# Target volume per atom of AlGa2In3N6 (Cm) via control of pressure

Target: volume per atom of AlGa2In3N6 (Cm) equal to 13.015 Å³, tolerance 0.050 Å³. Variable: pressure. Method: SevenNet-l3i5. Program: SevenNet 0.13.0. Runs are available only at the following settings: 0, 4, 8 and 12 GPa.

The initial calculation at 4 GPa yields 13.290 Å³.

The current result is too high. It is known that pressure lowers the volume per atom. Accordingly, 12 GPa is chosen next. Result: 12.701 Å³.

A straight line through the last two runs reaches the target at about 7.7 GPa. The nearest available setting is 8 GPa, which gives 12.980 Å³.

This is within the tolerance, and the search ends.